In this exercise, the minimum direct gap of 16 crystals of space group I4_1/amd is calculated one at a time with HSE06 in VASP until one comes within 0.2 eV of 2.8 eV. Structures were not relaxed with the method used here but earlier, with PBEsol. For every candidate, the mean atomic mass is already available:

| candidate | mean atomic mass (u) |
|---|---|
| SiGeO4 | 27 |
| LuVO4 | 48 |
| SnSiO4 | 35 |
| ZrO2 | 41 |
| HfTiO4 | 48 |
| MgMoO4 | 31 |
| HfSiO4 | 45 |
| SiO2 | 20 |
| LuNbO4 | 55 |
| CeO2 | 57 |
| HfTiSe4 | 90 |
| YGaN2 | 47 |
| YVO4 | 34 |
| YPO4 | 31 |
| HfZnN2 | 68 |
| BiVO4 | 54 |

Among crystals of space group I4_1/amd, earlier results show that a higher mean atomic mass mostly goes with a smaller minimum direct gap. We use this to choose the next candidate.

The search begins with YPO4, whose minimum direct gap is 8.1 eV.

The result is too high, so the search moves to a higher mean atomic mass. For HfZnN2, with 68 u, the value is 2.8 eV.

Since the result lies within the tolerance, the search is over and this crystal is the one sought.